## Search over thickness of a film with (11-20) faces for a given mean nearest-neighbour distance of LiCoO2 (R-3m)

This part of the data set records a search for the thickness of a film with (11-20) faces that brings the mean nearest-neighbour distance of LiCoO2 (R-3m) to 1.86 Å, to within 0.01 Å, using calculations with SevenNet-l3i5 in SevenNet. Calculations in this data set can be run only at 4.2, 5.6, 7 and 8.4 Å, and no intermediate settings are available.

The initial run is made at 8.4 Å and gives 1.92 Å. The search began at one end of the settings, where the result turned out too high. Only one direction was left open after that, and the following run, at 5.6 Å, gave 1.89 Å.

Moving in the same direction as before, since the previous step fell short, the next run at 4.2 Å yields 1.86 Å. With this the search was complete, since the result is within the tolerance.